Which of 12 films that contain magnesium has an ionisation energy of 6.43 eV, within 0.10 eV? The ionisation energy is calculated with HSE06@PBE in GPAW, one candidate at a time. The geometries come from an earlier relaxation with PBE. The following table lists the band gap of the candidates. All values come from earlier calculations.

| candidate | crystal structure | film | band gap (eV) |
|---|---|---|---|
| CaMgF4(010) | Cmmm | 3.6 Å | 6.022 |
| CaMgGe(110) | half-Heusler | 9.6 Å | 1.051 |
| MgO(110) | zinc blende | 9.8 Å | 4.441 |
| MgZnSeS(11-20) | P3m1 | 4.1 Å | 4.044 |
| MgSnP2(110) | I-42d | 4.2 Å | 2.231 |
| MgTa2O6(001) | P4_2/mnm | 4.6 Å | 3.647 |
| Mg2ZnCdO4(110) | P4mm | 11.1 Å | 2.294 |
| Mg2ZnSi3N6(010) | Cm | 9.2 Å | 2.688 |
| MgBe2Pb2S5(100) | C2/m | 19.3 Å | 1.019 |
| MgGeO3(001) | C2/m | 11.9 Å | 4.187 |
| MgZn3CdHgO6(10-10) | – | 10 Å, Hg at the surface | 2.577 |
| Mg2ZnTe2S(11-20) | P3m1 | 8.7 Å | 2.713 |

The choice follows a trend seen in earlier results for films that contain magnesium. Those with a larger band gap mostly have a higher ionisation energy. The first candidate is MgTa2O6(001). Its ionisation energy comes out at 8.83 eV. Too high. The next candidate should have a smaller band gap. CaMgGe(110), at 1.051 eV, gives 3.80 eV. The last two results define a straight line. It meets the target at a band gap of about 2.408 eV. Mg2ZnCdO4(110), at 2.294 eV, is nearest among those left. It yields 5.94 eV. A straight line through the last two results puts the target at a band gap of about 2.579 eV. Of the crystals left, MgZn3CdHgO6(10-10) comes nearest, with 2.577 eV. It gives 7.30 eV. The search ended without a match. The results so far and the search rule place the wanted crystal at a band gap between 2.294 eV and 2.577 eV. No untried candidate falls in that range. The closest result was that of Mg2ZnCdO4(110), at 5.94 eV.